# The maximum zone-centre phonon frequency without LO shift across crystals of space group Cm that contain arsenic and the crystal closest to a target

We are looking among 15 crystals of space group Cm that contain arsenic for one with a maximum zone-centre phonon frequency without LO shift of 369.3 cm⁻¹, give or take 10.0 cm⁻¹. Each candidate is calculated separately with PET-OMat-S in UPET.

Earlier calculations provide the bulk modulus for every candidate, listed in the following table.

| candidate | bulk modulus (GPa) |
|---|---|
| Ga3In3As4P2 | 55.34 |
| Ga3In2SbAs4 | 50.91 |
| AlIn4BAs5P | 58.36 |
| Al4AsP3 | 77.88 |
| AlGa2SbAs2 | 55.61 |
| Al5InSb4As2 | 50.92 |
| Al2In3As2P3 | 61.79 |
| AlInBAs3 | 70.99 |
| AlIn6As5N2 | 60.87 |
| Al5GaInAs7 | 62.71 |
| K3Na3Cu6As4 | 24.37 |
| Al5As3P2 | 72.62 |
| AlIn3Bi2As2 | 39.90 |
| AlB3AsN3 | 144.20 |
| AlInAuAs3 | 58.69 |

Earlier results for crystals of space group Cm that contain arsenic show that those with a higher bulk modulus mostly have a higher maximum zone-centre phonon frequency without LO shift. We use this to choose the next candidate. For Ga3In2SbAs4, the first candidate, the maximum zone-centre phonon frequency without LO shift is 238.4 cm⁻¹. Below the target, so a higher bulk modulus is next: Al5GaInAs7 with 62.71 GPa. Result: 356.8 cm⁻¹. Too low. We move to a higher bulk modulus and take AlInBAs3, with 70.99 GPa, which gives 579.5 cm⁻¹. So here is where the search ends. Going by the results so far and the rule we searched with, the crystal we want should have a bulk modulus between 62.71 GPa and 70.99 GPa. None of the untried candidates falls in that window. The closest we got was Al5GaInAs7, at 356.8 cm⁻¹.